The question considered here is the biaxial strain in the (11-20) plane at which ZnTe (wurtzite) attains a strain normal to the plane of -1.4 %, with a tolerance of 0.3 %. Calculations with PBEsol+D3, carried out in SIESTA 5.4.2, are used to answer it. Calculations are available only at -3, -1.5, +1.5 and +3 %.

A first calculation at -1.5 % yields 1.5 %.

A crystal that is stretched in a plane usually gets thinner across it, as is known. As the value so far is too high, the search continues with +1.5 %, which produces -1.3 %.

This is within the tolerance of the target, and the search ends here.